Finding the biaxial strain in the (001) plane that gives SiSe2 (Ibam) a chosen minimum direct gap

For SiSe2 (Ibam), the question is which biaxial strain in the (001) plane gives a minimum direct gap of 2.253 eV within 0.005 eV. It is answered with r2SCAN+rVV10 calculations, run in VASP 6.6.1. The choice is limited to -1.5, -0.75, 0, +0.75 and +1.5 %, since these are the only settings at which runs can be made.

A first run is made at 0 %. It gives 2.216 eV.

This is too low. With only one run, the direction is not yet known, so a second run is made at -0.75 %. It gives 2.197 eV.

A straight line through the last two runs reaches the target at about +1.46 %. The nearest available setting is +1.5 %, which gives 2.261 eV.

With the target between the results at 0 % and +1.5 %, the next setting is +0.75 %, inside that range. The result is 2.238 eV.

The search ends without a match. The target, 2.253 eV, lies between the results of the neighbouring settings +0.75 % and +1.5 %, and both miss it by more than the tolerance. The nearest is +1.5 % at 2.261 eV, and linear interpolation places the target near +1.24 %.